### The volume per atom of PdO2 (I4_1/amd) as a function of the strain along [001] under uniaxial stress

Our aim is a volume per atom of 12.801 Å³ for PdO2 (I4_1/amd), within 0.007 Å³, by choosing the strain along [001] under uniaxial stress. We find the right setting through PBE calculations done with VASP. We are restricted here to a fixed set of settings, namely -1.5, -1, -0.5 and 0 %.

The first run, at 0 %, gives 12.893 Å³. The result is too high. Physics helps with the next choice here: stretching a crystal usually gives it more volume. Following this, we move to -0.5 %, which gives 12.848 Å³.

A linear estimate from the last two runs points to about -1.02 %. The nearest setting we can use is -1 %, and it gives 12.805 Å³. With this, the target of 12.801 Å³ is met within the tolerance, and we stop.

Let us collect the runs from this section in one table, keeping the order in which they were done.

```
strain (%)  volume per atom (Å³)
0                         12.893
-0.5                      12.848
-1                        12.805
```